Finding the pressure that gives SnAs (rock salt) a set lattice parameter a

Which pressure gives SnAs (rock salt) a lattice parameter a of 5.62 Å, within 0.01 Å? Each run is a PBEsol calculation in the unnamed plane-wave code. Runs are limited to 0, 1.5, 3 and 4.5 GPa.

Run 1 at 0 GPa yields 5.71 Å.

Current value: too high. It is known that pressure usually shortens the lattice parameters. This points to 1.5 GPa as the next setting, and it gives 5.68 Å.

A straight line through the last two runs reaches the target at about 4.5 GPa. Nearest available setting: 4.5 GPa, giving 5.61 Å.

That lies close enough to the target of 5.62 Å, and the search stops here after three runs.

All runs described above are listed below in the order in which they were made.

| pressure (GPa) | a (Å) |
|---|---|
| 0 | 5.71 |
| 1.5 | 5.68 |
| 4.5 | 5.61 |